We're searching for the strain along [010] under uniaxial stress that gives LiNbO3 (P2_1/c) a transverse strain of -0.923 %, plus or minus 0.100 %, by running PBEsol in Quantum ESPRESSO at several settings. We can only run the calculation at a fixed set of settings, namely -3, -1.5, +1.5 and +3 %.

Starting at -3 %, the result is 1.171 %.

The current value is too high. It is known that a crystal that is stretched in one direction usually shrinks across it. Following that, the next setting is -1.5 %, with a result of 0.598 %.

A straight line through the last two results hits the target at roughly +2.5 %. The nearest setting to that is +3 %, which gives -1.178 %.

The target lies between the results at -1.5 % and +3 %, so we try +1.5 %, which sits between them. It gives -0.595 %.

The search stops with no setting found. The two neighbours +1.5 % and +3 % bracket the target, -0.923 %, but both results are outside the tolerance. We report +3 % as the closest, at -1.178 %, and note that a straight line between the two results reaches the target at about +2.3 %.